### Lattice parameter c of HgPI2N (Amm2) as a function of pressure

For HgPI2N (Amm2), the pressure is varied until the calculated lattice parameter c equals 6.975 Å within 0.008 Å. All runs use rev-vdW-DF2 in VASP 6.6.1. Calculations are available only at the following settings: 0, 1, 2, 3 and 4 GPa.

At 4 GPa, the initial run gives 6.927 Å. With the result too low, the next setting is chosen on the side indicated by physics: pressure usually shortens the lattice parameters. The run at 2 GPa returns 6.998 Å.

A straight line through the last two runs reaches the target at about 2.6 GPa. The nearest available setting is 3 GPa, which gives 6.959 Å. The neighbouring settings 2 GPa and 3 GPa give results on either side of 6.975 Å, and both miss the tolerance. The best available setting is therefore 3 GPa, with 6.959 Å. On a straight line between the two results, the target corresponds to about 2.6 GPa.